Selecting among crystals of four elements by band gap

Using HSE06 in VASP 6.6.1, we calculate the band gap of 12 crystals of four elements one by one until we find a value within 0.20 eV of 2.01 eV. Keep in mind that the geometries come from an earlier relaxation with PBE.

The mean atomic mass is already known for every candidate and is listed below.

| candidate | structure | mean atomic mass (u) |
|---|---|---|
| Sr2MnCoO5 | P4/mmm | 41 |
| Zn2HgTe2S | P3m1 | 103 |
| Ca2ScTaO6 | Pmm2 | 40 |
| Sc2GaInO6 | P-3m1 | 37 |
| Zr2SiGeO8 | I-4m2 | 34 |
| Zn3AlGaO6 | Pm | 35 |
| LiMnAsO4 | Pnma | 29 |
| La2YScO6 | P-3m1 | 51 |
| ScAlInN3 | P-3m1 | 38 |
| Lu3ScAu4Sn4 | P-43m | 153 |
| SrZrAg2S4 | Cmm2 | 65 |
| CaSc2Si2O8 | P-3c1 | 24 |

Earlier results for crystals of four elements show that those with a higher mean atomic mass mostly have a smaller band gap. We use this to guide the choice of the next candidate.

The calculation for Lu3ScAu4Sn4, our first candidate, returns 0.18 eV. To bring the value up toward the target, we try a lower mean atomic mass. Zn2HgTe2S, at 103 u, gives 0.25 eV. That is below the target, so the next candidate should have a lower mean atomic mass: La2YScO6, whose mean atomic mass is 51 u. It gives 3.18 eV. According to a straight line through the two most recent results, the target corresponds to a mean atomic mass of about 72 u. The candidate closest to this value is SrZrAg2S4, with 65 u, and it produces 1.97 eV. This crystal meets the target of 2.01 eV within the tolerance, so it is the one we were looking for, found after four runs.